The question is which biaxial strain in the (001) plane gives BaTiO3 (cubic perovskite) a volume per atom of 12.310 Å³, within 0.030 Å³. Runs at several settings with WC in SIESTA answer it. For reference, the available settings are -2, -1, 0, +1 and +2 %, and no others.

At 0 %, the first calculation yields 12.621 Å³. A value that is too high calls for a change of setting, and stretching a crystal usually gives it more volume. The next choice is -2 %, with a result of 12.297 Å³. With this, the target of 12.310 Å³ is reached within the tolerance, and no further runs are needed. An interpolation between the runs places an exact value of 12.310 Å³ at roughly -1.92 %.